**Screening crystals that contain barium for one particular density of states near the Fermi level**

Among 8 crystals that contain barium, we look for a density of states near the Fermi level of 0.65 states/eV per atom, within 0.05 states/eV per atom. Calculations with PBE+D3(BJ) in GPAW 26.7.0 handle one candidate at a time. For each candidate, the volume per atom comes from earlier calculations. They are listed below.

```
candidate  structure  volume per atom (Å³)
Ba3C        P6_3/mcm                  44.6
Ba3B        P6_3/mcm                  46.5
BaZrTe6         Amm2                  30.2
Ba2N            R-3m                  34.2
BaSi2         P6/mmm                  24.4
BaAl4         I4/mmm                  22.9
Ba3Ge       P6_3/mcm                  53.3
Ba3Si       P6_3/mcm                  53.2
```

For crystals that contain barium, the volume per atom and the density of states near the Fermi level tend to rise together. Earlier results show that a larger volume per atom mostly means a higher density of states near the Fermi level. The search follows that hint. Starting with BaSi2, we get 0.58 states/eV per atom. The result falls short. We turn to a crystal with a larger volume per atom: BaZrTe6, at 30.2 Å³. Its result is 0.39 states/eV per atom. The guide misleads here. The result for BaZrTe6 moved away from the target, showing that the volume per atom is not everything. We keep going. To raise the result, a candidate with a larger volume per atom was selected, namely Ba2N (34.2 Å³). It gave 0.64 states/eV per atom. With 0.64 states/eV per atom, Ba2N is the crystal we were looking for. It took three runs to find it.